At which thickness of a film with (010) faces does the density of states near the Fermi level of TiWSi2 (P-6m2) reach 0.91 states/eV per atom, give or take 0.01 states/eV per atom? Calculations with PBE in GPAW 26.7.0 can answer that. Runs are possible at 4.5, 5.9, 7.4 and 8.9 Å, and at no other settings.

The first run, at 4.5 Å, gives 1.00 states/eV per atom.

The opening run sat at one end of the range of settings, and its value was too high. With only one direction left to explore, we move to 7.4 Å, which produces 0.82 states/eV per atom.

The results at 4.5 Å and 7.4 Å fall on either side of the target, so we try 5.9 Å, between the two. It gives 0.91 states/eV per atom.

This is close enough to the target of 0.91 states/eV per atom, and the search stops.

The following table gathers the runs from start to finish, in the order they were made.

```json
[
  {"thickness (Å)": 4.5, "DOS within 0.2 eV of the Fermi level (states/eV per atom)": 1.00},
  {"thickness (Å)": 7.4, "DOS within 0.2 eV of the Fermi level (states/eV per atom)": 0.82},
  {"thickness (Å)": 5.9, "DOS within 0.2 eV of the Fermi level (states/eV per atom)": 0.91}
]
```